## Screening crystals that contain gallium for a target minimum direct gap

The minimum direct gap of 8 crystals that contain gallium is to be calculated with GLLB-SC in GPAW, one candidate at a time, until one meets 6.1 eV within 0.1 eV. The calculations start from structures that had already been relaxed with PBE. Each candidate's mean atomic mass, already known, appears in the table below.

\begin{tabular}{lrr}
\hline
candidate & structure & mean atomic mass (u) \\
\hline
ScAlGaInN4 & Cm & 39.06 \\
Ga4As3P & Amm2 & 66.83 \\
GaTlTeSe & C2 & 120.17 \\
GaInAsP & R3m & 72.61 \\
GaPSe4 & I-4 & 69.43 \\
AlGaO3 & R3c & 28.94 \\
AlGa2In3N6 & Cm & 49.58 \\
Ga2Te3 & Cc & 104.45 \\
\hline
\end{tabular}

The choice of candidates was guided by earlier results for crystals that contain gallium, in which a higher mean atomic mass mostly came with a smaller minimum direct gap.

The first candidate is ScAlGaInN4, whose minimum direct gap comes out as 3.3 eV. To raise the result, we choose a crystal with a lower mean atomic mass, AlGaO3 at 28.94 u, which gives 6.1 eV. The search thus ends with this crystal as the one that was sought.